# KCl (rock salt): matching a target density through the share of K replaced by Cs

For KCl (rock salt), we looked for the share of K replaced by Cs at which the density was 1.876 g/cm³, give or take 0.060 g/cm³. We ran PBE in VASP at one setting after another. We restricted ourselves to 0, 25, 50, 75 and 100 %, because no calculations could be carried out at any other setting.

Our first run was at 75 %. It gave 2.870 g/cm³. That was too high. To learn which way the value changed, we ran a second calculation at 100 %, which gave 3.157 g/cm³. Because the last step went the wrong way, we turned around and tried 25 %. The result was 2.249 g/cm³. Still short of the target, we kept going in the same direction to 0 %. The result was 1.905 g/cm³. Since this was close enough to the target of 1.876 g/cm³, no further runs were needed.